### Finding a crystal with a set maximum zone-centre phonon frequency without LO shift among crystals that contain titanium

Which of 16 crystals that contain titanium has a maximum zone-centre phonon frequency without LO shift of 878 cm⁻¹, within 20 cm⁻¹? I calculate the maximum zone-centre phonon frequency without LO shift one candidate at a time with WC in SIESTA. Known volumes per atom from earlier calculations, one per candidate:

| candidate | structure | volume per atom (Å³) |
|---|---|---|
| TiGa | P4/mmm | 15.29 |
| TiVCN | P4/mmm | 9.16 |
| TiO2 | rutile | 10.39 |
| TiZn2PbO6 | R3 | 11.27 |
| ZrTiSn2O6 | P4/mmm | 13.11 |
| HfTiB4 | P6/mmm | 9.13 |
| Sr3ZrTi2O9 | P-3m1 | 12.57 |
| KTiS2 | P-3m1 | 20.02 |
| ZrTiPb2O6 | P4/mmm | 13.26 |
| BaTiTe3 | P6_3/mmc | 30.99 |
| Zr2HfTiSe8 | P-42m | 22.84 |
| TiH | P4_2/mmc | 9.68 |
| TiN | rock salt | 9.39 |
| Ti2N2O | I4/mmm | 14.06 |
| HfTiPb2O6 | Amm2 | 13.35 |
| SrTiO3 | cubic perovskite | 11.85 |

Among crystals that contain titanium, a larger volume per atom has mostly gone with a lower maximum zone-centre phonon frequency without LO shift in earlier results. This guides which candidate I try next.

1. The search begins with HfTiPb2O6, with a maximum zone-centre phonon frequency without LO shift of 738 cm⁻¹.
2. The result is below the target. Next is TiO2, whose volume per atom is smaller at 10.39 Å³. It gives 804 cm⁻¹.
3. Too low. I pick HfTiB4, with a smaller volume per atom of 9.13 Å³, and get 880 cm⁻¹.

This crystal meets the target, which ends the search after three runs.